## Finding the biaxial strain in the (10-10) plane that gives Co3NiSi8 (R-3m) a chosen strain normal to the plane

The goal is the biaxial strain in the (10-10) plane at which Co3NiSi8 (R-3m) has a strain normal to the plane of −0.745 %, to within 0.200 %. Each run uses PET-OMat-S in UPET. Calculations can be done for -2, -1, +1 and +2 % and for no other setting.

Start at −2 %. This gives 2.247 %.

Current value: too high. Because a crystal that is stretched in a plane usually gets thinner across it, we move to −1 %. Result: 1.072 %.

A straight line through the last two results points to +0.5 %. The nearest setting we can use is +1 %. It gives −0.875 %.

This meets the target, −0.745 %, within the tolerance. The search took three runs.